## Looking through crystals of space group I222 for a given band gap

This entry records a search among 13 crystals of space group I222 for a band gap of 0.364 eV, within 0.090 eV. I run PBEsol in VASP 6.6.1 for one candidate at a time. For reference, here is the volume per atom of every candidate from earlier calculations.

\begin{tabular}{lr}
\hline
candidate & volume per atom (Å³) \\
\hline
GaInSe2 & 24.427 \\
Zr6HfMoO16 & 13.960 \\
Al2GaInTe4 & 27.300 \\
Na4ZnCdS4 & 22.112 \\
CaAu2SiS4 & 22.163 \\
LiInAg6S4 & 22.582 \\
CaAg2SiS4 & 20.371 \\
Hf2Ti4SiGeO16 & 11.486 \\
HfTa4NbSi12 & 14.541 \\
MgZnSi2O6 & 14.104 \\
GaTlS2 & 22.820 \\
GaIn2TlTe4 & 30.015 \\
BaAg2SnSe4 & 27.417 \\
\hline
\end{tabular}

Among crystals of space group I222, a larger volume per atom has mostly gone with a smaller band gap in earlier results, so I let that guide which candidate to try.

1. I start with GaIn2TlTe4, which gives 0.000 eV.
2. To bring the value up I go to a smaller volume per atom: BaAg2SnSe4 at 27.417 Å³ gives 0.000 eV.
3. The result is too low. Next is GaInSe2, whose volume per atom is smaller at 24.427 Å³, and it gives 0.000 eV.
4. Too low, so I move to a smaller volume per atom and pick LiInAg6S4 (22.582 Å³). The result is 1.096 eV.
5. The last two results define a straight line that reaches the target at a volume per atom of about 23.814 Å³. Of the candidates not yet calculated, GaTlS2 (22.820 Å³) is closest, and its result is 0.353 eV.

This crystal meets the target within the tolerance, and I stopped after five runs.